A wanted maximum gap near the Fermi level among tin-doped crystals

A maximum gap near the Fermi level of 2.34 eV is wanted, within 0.10 eV. The candidates are 14 tin-doped crystals. Each is calculated in turn, with PBEsol in the unnamed code. Earlier calculations give the following values of distance to the site's neighbours for the candidates.

```
candidate  crystal structure                      defect  mean distance to neighbours (Å)
PbSb2S3O3                 Cm  Sn-doped, cell of 27 atoms                            2.091
GaInN2                    Cm  Sn-doped, cell of 36 atoms                            2.101
CdP2                  Pna2_1  Sn-doped, cell of 24 atoms                            2.492
YGaO3                 P6_3cm  Sn-doped, cell of 30 atoms                            2.120
MgZn3O4                   Cm  Sn-doped, cell of 48 atoms                            2.180
YScAlInO6                 R3  Sn-doped, cell of 40 atoms                            2.067
BaCd2P2                P-3m1  Sn-doped, cell of 30 atoms                            2.808
SiO2                      P1  Sn-doped, cell of 48 atoms                            1.927
LuVO4                 I4_1/a  Sn-doped, cell of 24 atoms                            1.958
Li2TaNbO6                 R3  Sn-doped, cell of 40 atoms                            2.057
KNa2AsO4               I-42m  Sn-doped, cell of 32 atoms                            1.962
YSc4InN6                  Cm  Sn-doped, cell of 24 atoms                            2.265
GaAl3As4                Amm2  Sn-doped, cell of 64 atoms                            2.619
Ga2InP3                I-4m2  Sn-doped, cell of 30 atoms                            2.530
```

The choice is guided by earlier results for tin-doped crystals. In these, a larger distance to the site's neighbours mostly went with a smaller maximum gap near the Fermi level.

A first calculation is made for Sn-doped CdP2. It gives 0.73 eV. Too low a value is found. Next comes Sn-doped MgZn3O4, whose distance to the site's neighbours is smaller, at 2.180 Å. The result is 0.71 eV. Against the rule of thumb, Sn-doped MgZn3O4 led away from the target. Clearly, the distance to the site's neighbours does not decide everything. Further candidates are tried. To bring the value up, Sn-doped SiO2 is chosen for its smaller distance to the site's neighbours of 1.927 Å. It yields 4.32 eV. The last two results are joined by a straight line. It meets the target near a distance to the site's neighbours of 2.066 Å. So Sn-doped YScAlInO6 is taken, at 2.067 Å, and gives 2.90 eV. A linear estimate points to a distance to the site's neighbours of about 2.122 Å. Among the remaining crystals, Sn-doped YGaO3 is closest (2.120 Å). For it, 2.31 eV is found. The crystal sought has therefore been found.